Which of 10 crystals of space group Pm that contain oxygen has a minimum direct gap of 0.797 eV, within 0.100 eV? We calculate the minimum direct gap for one candidate at a time, with LDA in SIESTA.

We already know the mean atomic mass for each candidate:

| candidate | mean atomic mass (u) |
|---|---|
| ZnBe3O4 | 19.55 |
| WSnO5 | 54.65 |
| Be3CdO4 | 25.43 |
| TaV2SbO10 | 40.33 |
| MgCdSn2O4 | 54.77 |
| MgZn3Cd4O8 | 49.88 |
| ZrWO5 | 50.72 |
| TaNbO5 | 50.55 |
| Li2H2SeO | 18.48 |
| Li2H2SO | 10.66 |

We draw on earlier results for crystals of space group Pm that contain oxygen. In these, a higher mean atomic mass mostly means a smaller minimum direct gap. That steers the choice.

The first candidate is TaV2SbO10. Its minimum direct gap comes out as 1.561 eV. Too high. ZrWO5 has a higher mean atomic mass, 50.72 u. Its result is 0.768 eV. This is within the tolerance of the target, and the search stops after two runs.